# Dependence of the minimum direct gap of SiO2 (rutile) on strain along [110] under uniaxial stress

The search determines the strain along [110] under uniaxial stress at which the minimum direct gap of SiO2 (rutile) reaches 5.234 eV to within 0.020 eV, using PBEsol calculations in the unnamed plane-wave code. The computed data cover only the settings -1.2, 0, +1.2 and +2.4 %.

A first calculation at 0 % yields 5.354 eV. The result exceeds the target, and a single run fixes no direction, so a trial at +1.2 % is made, giving 5.244 eV. The target of 5.234 eV is thus met within the tolerance.